At what biaxial strain in the (010) plane does the mean nearest-neighbour distance of Hf3Se2S4 (Cm) come to 2.5592 Å, within 0.0006 Å? This is settled by calculations with SevenNet using SevenNet-0+D3(BJ). In practice this question can only be addressed at -1, -0.5, 0, +0.5 and +1 %, since these are the only settings at which runs are possible.

A calculation at 0 % provides the starting value of 2.5566 Å. The result so far was too low, and since stretching a crystal usually moves its atoms apart, the next run used +0.5 %, which gave 2.5595 Å.

Since this meets the target of 2.5592 Å within the tolerance, the search ended here, having required two runs in all. Interpolated between the runs, the setting for a value of precisely 2.5592 Å is about +0.448 %.